Which of the crystals of space group P4/mmm has the wanted Debye temperature?

This search covers 11 crystals of space group P4/mmm. The target is a Debye temperature of 640.81 K, within 10.00 K. We run PBE in VASP 6.6.1 for one candidate at a time.

The table below shows the volume per atom for each candidate. These values come from earlier calculations.

```
candidate  volume per atom (Å³)
CaTiSO2                  15.019
Ba2ScTaO6                14.430
Li5InP                   17.743
ZnNi                     12.098
TaNb2AlW4                16.779
CuAgCl2                  19.765
NaLaSn2O6                13.646
TiTaCo2                  13.505
NaInO                    17.524
WSiGe                    14.552
HfNbC2                   11.850
```

Among crystals of space group P4/mmm, the Debye temperature is mostly lower where the volume per atom is larger. This is known from earlier results. We choose candidates with it in mind.

1. First we calculate TaNb2AlW4. Its Debye temperature is 298.68 K.
2. This is too low. So we pick a crystal with a smaller volume per atom: ZnNi, with 12.098 Å³. It gives 388.60 K.
3. The result is too low. Next comes a crystal with a smaller volume per atom. We take HfNbC2 (11.850 Å³) and get 636.92 K.

This value is close enough to 640.81 K. We have found our crystal.